## Choice of a crystal with a prescribed ionisation energy from films that contain tin

This section looks among 12 films that contain tin for one whose ionisation energy lies within 0.1 eV of 7.1 eV. Each candidate was calculated in turn with r2SCAN in VASP. I took the structures from an earlier relaxation with PBEsol. Earlier calculations give the band gap for every candidate, as shown below.

| candidate | crystal structure | film | band gap (eV) |
|---|---|---|---|
| GeSnTe2(010) | Cm | 6.4 Å | 0.409 |
| Ba2Sn(010) | Pnma | 11.1 Å | 0.376 |
| GeSnO4(010) | P2_1/c | 9.8 Å | 1.714 |
| SnPbTe2(110) | – | 10 Å, Sn at the surface | 0.333 |
| Si2Sn(010) | Imm2 | 12.3 Å, H-capped | 0.795 |
| GeSn4Te5(11-20) | R-3m | 4.4 Å | 0.740 |
| PbSnS2(110) | P4/mmm | 11.7 Å | 1.268 |
| Na2CdSnS4(001) | I-42m | 16.4 Å | 0.933 |
| Zn2GeSn2O8(100) | C2/m | 10.4 Å | 2.423 |
| Ge2Sn(11-20) | P-3m1 | 6.3 Å, H-capped | 1.316 |
| ZnSnSb2(110) | I-42d | 8.9 Å | 0.179 |
| SnO2(110) | I4_1/amd | 7.1 Å | 2.015 |

Among films that contain tin, a larger band gap has mostly gone with a higher ionisation energy in earlier results. This guided the choice of candidates.

I began with GeSnTe2(010), which gave 4.6 eV. With the result too low, a larger band gap was called for, and Ge2Sn(11-20) (1.316 eV) came next, giving 4.8 eV. To bring the value up, I chose Zn2GeSn2O8(100), whose band gap is larger at 2.423 eV. Its result was 7.6 eV. A straight line through the last two results put the target at a band gap of about 2.225 eV. Of the remaining candidates, SnO2(110) came nearest (2.015 eV) and gave 7.1 eV. With this result inside the tolerance, this crystal is the one sought, found after four runs.